For PdTe2 (CdI2 type), the biaxial strain in the (0001) plane giving a density of 7.865 g/cm³, with a tolerance of 0.010 g/cm³, was searched for. The calculations were carried out at the r2SCAN level using VASP 6.6.1. No runs can be carried out except at 0, +1.2, +2.4 and +3.6 %.

The first run, at 0 %, gave 7.975 g/cm³.
So far the result is too high. It is known that stretching a crystal usually lowers its density. Accordingly, +1.2 % is chosen as the next setting, and 7.899 g/cm³ is obtained.
The direction of the last step was correct, but a larger change was required. At +2.4 %, 7.825 g/cm³ was obtained.
No setting is found that meets the tolerance. The results for the neighbouring settings +1.2 % and +2.4 % enclose the target of 7.865 g/cm³ without reaching it closely enough. The best result, 7.899 g/cm³, is recorded for +1.2 %. Linear interpolation gives about +1.8 % as the point where the target would be met.